Here, TASK calculations in GPAW locate the biaxial strain in the (001) plane that gives GeSnC2 (Cm) a minimum direct gap of 2.482 eV to within 0.010 eV. A separate method, r2SCAN, supplies the relaxed crystal structures used here. Only the settings -0.5, 0, +0.5 and +1 % are available for this search.

A first run at -0.5 % returns 2.604 eV. The first result, from a setting at the end of the range, lies above the target. The remaining settings all lie on one side, and the search picks +0.5 % from them. This run returns 2.487 eV. This result is close enough to 2.482 eV, and the search ends after two runs.